We want to find the biaxial strain in the (001) plane at which AlBN2 (P-4m2) has a band gap of 2.96 eV, to within 0.01 eV. The calculations are done with PBEsol in VASP 6.6.1. Each run must use one of the settings -1.5, -1, -0.5 and 0 %. Other settings are not available.

Run 1 is made at 0 %. Result: 2.92 eV. The first run used a setting at one end of the available range, and its result came out too low. Only settings on one side are left to try, so the next run uses −0.5 %. It gives 2.96 eV. This lies within the tolerance around the target of 2.96 eV, so the search ends after two runs.